At which biaxial strain in the (001) plane does the in-plane stress of ScAl2GaN4 (P-42m) come to 1.7 GPa, within a tolerance of 0.4 GPa? To answer this, a series of PET-MAD-S 1.6 calculations was run in UPET. Calculations are available only at -1.6, -0.8, +0.8 and +1.6 %, so the answer can be given only in terms of these settings.

The first setting tried is −0.8 %, which gives −1.9 GPa.

It is established that more stretching needs more tensile stress. As the value found up to this point is too low, the search continued at +1.6 %, where the calculation gave 3.3 GPa.

The last two runs, joined by a straight line, suggest that the target lies at about +0.86 %. The next run therefore uses +0.8 %, the nearest setting available, and gives 1.7 GPa.

Since this agrees with the target of 1.7 GPa within the tolerance, no further runs are needed.